Goal: find the biaxial strain in the (10-10) plane at which the strain normal to the plane of HfTiVN3 (P3m1) reaches −0.55 %, within 0.10 %. Calculated with AM05 in SIESTA. Settings are limited to -1.6, -0.8, +0.8 and +1.6 %. Other values cannot be run.

Run 1, at −0.8 %, gives 0.62 %.

The result is too high. From physics, a crystal that is stretched in a plane usually gets thinner across it. So the search goes to +0.8 %. It gives −0.58 %.

The result is within the tolerance. The search is finished after two runs.

Interpolation puts exactly −0.55 % at roughly +0.760 %.